It is to be found which of 15 crystals of space group P3m1 reaches a density of states near the Fermi level of 0.309 states/eV per atom to within 0.020 states/eV per atom. For this, PBEsol calculations in CP2K 2026.2 are run on one candidate at a time. The crystal structures had been relaxed with rev-vdW-DF2 before these calculations were made.

For all candidates, the mean atomic mass is known in advance. The values are given in the following table.

```
candidate	mean atomic mass (u)
GeSnPbC	102.64
ZrWTeSe3	106.60
Ge3Se5S	71.65
Si3Ge2SnC2	46.53
ReWTeSe3	122.43
ReSnTe2S2	104.04
MoSnTe2S2	89.00
HfPbAsN	118.65
TiReSe2S2	76.02
Si3GeSnC3	38.95
Ti3Se5S	63.39
Si3SnPbC3	55.77
TaReSe2S2	98.20
ZrTiVS6	42.49
Re2Te2SeS	123.11
```

Earlier results for crystals of space group P3m1 show that those with a higher mean atomic mass mostly have a higher density of states near the Fermi level. This trend is used to guide the choice of candidates.

A first calculation was made for HfPbAsN, giving 0.372 states/eV per atom. The last result lies above the target, which points to a crystal with a lower mean atomic mass. ReSnTe2S2, at 104.04 u, produces 0.695 states/eV per atom. With ReSnTe2S2, the result moved in the wrong direction, contrary to the rule of thumb. The mean atomic mass alone is evidently not decisive, and the search was carried on. Since the result was too high, Si3SnPbC3 was chosen next for its lower mean atomic mass of 55.77 u. A value of 0.225 states/eV per atom was obtained. A linear estimate from the last two results places the target near a mean atomic mass of 64.40 u. The closest remaining candidate is Ti3Se5S, at 63.39 u, for which 0.297 states/eV per atom was obtained. With this result, the crystal sought is identified, and the search is stopped.